The task is to find one of 12 crystals that contain nitrogen whose elastic constant C33 is 654 GPa, within 30 GPa. The elastic constant C33 is obtained from calculations with AM05 in SIESTA, made for a single candidate at a time.

Previous calculations have already established the volume per atom of the candidates, and these values are listed here.

| candidate | volume per atom (Å³) |
|---|---|
| ScGaN2 (R-3m) | 10.4 |
| Li2SiN2 (I4/mmm) | 14.3 |
| TaN (WC type) | 10.6 |
| SrGeN2 (P4/nmm) | 14.2 |
| Cd2NF (R-3m) | 14.4 |
| WN (WC type) | 10.1 |
| GaN (wurtzite) | 11.5 |
| YAlN2 (R-3m) | 11.4 |
| MgSnN2 (R3m) | 14.5 |
| WMoN2 (P3m1) | 11.6 |
| KMgScN2 (P-4m2) | 19.1 |
| NbN (I4_1md) | 10.7 |

Earlier results for crystals that contain nitrogen show that those with a larger volume per atom mostly have a lower elastic constant C33. This guides the choice among the candidates. For the first candidate, Li2SiN2, the elastic constant C33 is found to be 136 GPa. The value is below the target, and the next candidate is therefore WN, whose volume per atom of 10.1 Å³ is smaller. Its result is 768 GPa. On a linear estimate from the last two results, the target corresponds to a volume per atom of roughly 10.9 Å³. The closest remaining candidate is NbN, at 10.7 Å³, which yields 660 GPa. That agrees with 654 GPa within the tolerance, so this crystal is the one we were looking for.